The question here is at which biaxial strain in the (001) plane the volume per atom of YSc2InN4 (P2/m) reaches 13.143 Å³, within 0.050 Å³. I answered it with r2SCAN calculations in VASP. Only a fixed set of settings could be run, namely 0, +1.2, +2.4 and +3.6 %.

At +1.2 %, the first calculation yielded 12.807 Å³. The last result was too low, and because stretching a crystal usually gives it more volume, the following run used +3.6 %. It returned 13.272 Å³. A linear estimate from the last two results puts the target near +2.9 %. I used the closest available setting, +2.4 %, which gave 13.039 Å³. The search ended without a match. The target of 13.143 Å³ falls between the results for the neighbouring settings +2.4 % and +3.6 %, but both lie outside the tolerance. I report +2.4 % as the closest, at 13.039 Å³, and linear interpolation places the target near +2.9 %.